Target: a volume per atom of 16.808 Å³, within 0.600 Å³. Candidates: 11 crystals that contain bromine. Method: PBEsol in VASP, one calculation at a time.

The mean atomic mass of each candidate is already known:

| candidate | mean atomic mass (u) |
|---|---|
| Na2BrCl (P4/nmm) | 40.33 |
| RbYBr2Cl2 (R3m) | 67.51 |
| LiH2BrO (Cmcm) | 20.97 |
| Li5BrCl4 (R-3m) | 25.64 |
| ZrZnBr6 (R-3) | 79.50 |
| LiMgHBr2 (P2/m) | 38.41 |
| KMgHBr2 (Pmmm) | 44.84 |
| LiCrPBr (P3m1) | 42.45 |
| Ba2Hf2Bi3Br3 (P-6m2) | 149.83 |
| Ag4Br3Cl (Pm-3m) | 88.33 |
| Ga2AsBr (Pmn2_1) | 73.57 |

The choice rests on earlier results for crystals that contain bromine. In these, the mean atomic mass and the volume per atom mostly rise together.

The search begins with Ga2AsBr, whose volume per atom is 27.939 Å³.

The last result is too high. So a crystal with a lower mean atomic mass is next: LiH2BrO, with 20.97 u. It gives 12.227 Å³.

A straight line through the last two results puts the target at a mean atomic mass of about 36.31 u. Of the candidates left, LiMgHBr2 comes nearest, at 38.41 u. It gives 19.776 Å³.

From the last two results, a straight line gives a mean atomic mass of about 31.55 u. The candidate Li5BrCl4, at 25.64 u, is nearest. It gives 16.923 Å³.

This crystal matches the target 16.808 Å³. The search stops after four runs.